**Finding the biaxial strain in its plane that gives BN (single layer) a target mean nearest-neighbour distance**

The target here is a mean nearest-neighbour distance of 1.453 Å for BN (single layer), accepted within 0.002 Å. Runs at different values of the biaxial strain in its plane are calculated with MS2 in VASP until one meets it. Only the settings 0, +0.75, +1.5 and +2.25 % can be computed.

Starting at 0 %, the calculation returns 1.443 Å. The next setting follows from the fact that stretching a crystal usually moves its atoms apart. Since the value so far is too low, the run is made at +0.75 %, and the result is 1.454 Å. The search is complete after two runs, because this value is within the tolerance. An interpolation between the runs puts the point of exactly 1.453 Å at about +0.682 %.